In this section I try to find which of 16 crystals that contain oxygen has an electronic permittivity of 5.540 to within 0.100, calculating the electronic permittivity of one candidate after another with PBE in the unnamed plane-wave code. All calculations were done on structures that had previously been relaxed with PBEsol.

The band gap of each candidate is already known from earlier calculations and is listed in the table below.

```json
[
  {"candidate": "Na2SO4 (Fddd)", "band gap (eV)": 5.208},
  {"candidate": "HfO2 (rutile)", "band gap (eV)": 4.056},
  {"candidate": "MgTiO3 (R-3)", "band gap (eV)": 3.644},
  {"candidate": "HfO2 (I4_1/amd)", "band gap (eV)": 4.490},
  {"candidate": "ZrHfO4 (I4_1/a)", "band gap (eV)": 4.301},
  {"candidate": "ZrHf2TiO8 (I-4)", "band gap (eV)": 3.442},
  {"candidate": "La2O3 (P-3m1)", "band gap (eV)": 3.864},
  {"candidate": "MgSnO3 (R-3)", "band gap (eV)": 2.811},
  {"candidate": "Li2PNO2 (Cmc2_1)", "band gap (eV)": 5.877},
  {"candidate": "MgGeO3 (R-3)", "band gap (eV)": 3.996},
  {"candidate": "Na2CO3 (C2/m)", "band gap (eV)": 4.098},
  {"candidate": "TiO2 (I4_1/amd)", "band gap (eV)": 2.148},
  {"candidate": "HfTiO4 (I4_1/a)", "band gap (eV)": 3.262},
  {"candidate": "Li2SO4 (Fddd)", "band gap (eV)": 6.281},
  {"candidate": "Si3GeO8 (C2/m)", "band gap (eV)": 3.902},
  {"candidate": "Na6S5O (P31m)", "band gap (eV)": 0.963}
]
```

Previous results for crystals that contain oxygen reveal a tendency for a larger band gap to accompany a lower electronic permittivity, and the candidates were chosen with this in mind. Starting with Li2SO4, the electronic permittivity comes out as 2.532. As this is too low, a crystal with a smaller band gap was needed, so HfTiO4 (band gap of 3.262 eV) came next and gave 5.797. According to a straight line through the last two results, a band gap of about 3.500 eV should meet the target. The closest of the remaining crystals is ZrHf2TiO8, with 3.442 eV, which gives 5.521. Since this result lies within the tolerance, this crystal is the one being looked for, and the search was complete after three runs.